### Screening crystals of space group Pmn2_1 for a chosen formation energy

There are 9 crystals of space group Pmn2_1 to choose from. We want a formation energy of -0.537 eV/atom, with a tolerance of 0.050 eV/atom. GPAW 26.7.0 computes one candidate at a time with PBE. The following table shows the mean atomic mass for each candidate. These values are known in advance.

```
candidate   mean atomic mass (u)
TaIrSi2                   107.33
Mn2GaSi                    51.92
InHO2                      36.96
Sc2Ru2SiGe                 65.46
YHO2                       30.48
NbCo2ReP2                  76.49
TiPtSiGe                   85.92
ZnCdO2                     52.45
In2SbAs                   106.58
```

Earlier results for crystals of space group Pmn2_1 show a pattern. Those with a higher mean atomic mass mostly have a higher formation energy. This guides the choice.

First candidate: In2SbAs, with a formation energy of -0.179 eV/atom. This is too high. So a crystal with a lower mean atomic mass comes next. That is TiPtSiGe, with a mean atomic mass of 85.92 u. It gives -0.542 eV/atom. This crystal meets the target of -0.537 eV/atom. The search stops here.